The Young's modulus of crystals that contain sodium and the search for a given value

Using SevenNet-0+D3(BJ) in SevenNet, I calculated the Young's modulus for one candidate at a time, to find which of 11 crystals that contain sodium reaches 243.40 GPa within 8.00 GPa.

For each candidate, the formation energy has been calculated previously and is given in the following table.

| candidate | formation energy (eV/atom) |
|---|---|
| Na2AsPH8O10 (Pm) | -1.5148 |
| Cs3Na3Br2O2 (Fmmm) | -1.4535 |
| NaMgHI2 (P2/m) | -1.0111 |
| K3NaTe2O8 (P-3m1) | -1.5042 |
| NaPH4O5 (P2_1/m) | -1.6910 |
| KNa4AuSb2 (R-3m) | -0.4726 |
| NaCeTi2O6 (Fm-3m) | -3.0442 |
| NaTi2BiO6 (Fm-3m) | -2.4525 |
| NaSn2BiO6 (P4/mmm) | -1.5676 |
| NaLiTa2O6 (R3) | -2.7471 |
| KNaNb2O6 (R3) | -2.4695 |

For crystals that contain sodium, earlier results indicate that the Young's modulus is mostly lower where the formation energy is higher. The choice of candidates followed this. The first calculation, for K3NaTe2O8, gave 33.74 GPa. That is too low, so I took a crystal with a lower formation energy next: NaCeTi2O6, with a formation energy of -3.0442 eV/atom. It gave 240.19 GPa. This is the crystal sought. The search took two runs in total.